This page tracks a search through 10 crystals that contain aluminium for a maximum zone-centre phonon frequency without LO shift of 358.58 cm⁻¹ within 10.00 cm⁻¹, with each candidate calculated separately in CP2K 2026.2 at the PBE level. For guidance, the table below gives the known mean atomic mass of each candidate.

```
candidate      structure  mean atomic mass (u)
AlB2SbP2            P3m1                    39
AlIn2P3            I-4m2                    58
Al2GaInN4          P-42m                    37
Al4Sb3As             R3m                    69
AlPt             WC type                   111
TiAlCoMo            Pmmm                    57
Al2GaSbAs2         I-4m2                    66
Al2Sn       antifluorite                    58
YAlO3                R3m                    33
AlCoCu              Pmmm                    50
```

Earlier results for crystals that contain aluminium show that those with a higher mean atomic mass mostly have a lower maximum zone-centre phonon frequency without LO shift, and this guides which candidate to try next.

Starting with Al2GaInN4, the maximum zone-centre phonon frequency without LO shift is 659.17 cm⁻¹. Because the result is too high, we choose Al4Sb3As next, whose mean atomic mass of 69 u is higher. Its value is 347.25 cm⁻¹. The linear estimate from the last two results is a mean atomic mass of about 68 u, so we take Al2GaSbAs2, whose mean atomic mass of 66 u is nearest among those left. It gives 358.86 cm⁻¹. With this result the search is complete, as this crystal is the one we set out to find.